We seek the pressure at which CdS (zinc blende) attains a shortest interatomic distance of 2.519 Å to within 0.006 Å, determining it through r2SCAN calculations in the unnamed code. It should be kept in mind that the available settings are limited to -2, -1, 0, 0.9, 2.1, 4.5, 9, 15, 22.5 and 30 GPa.

The search begins at 0 GPa, where the result is 2.545 Å.

The result so far was too high, and since pressure usually brings the atoms closer together, the next run used 15 GPa, which gave 2.405 Å.

The last two results, joined by a straight line, point to a setting of about 2.79 GPa. The nearest one, 2.1 GPa, gives 2.518 Å.

As this result falls within the tolerance around the target of 2.519 Å, the search stopped at this point.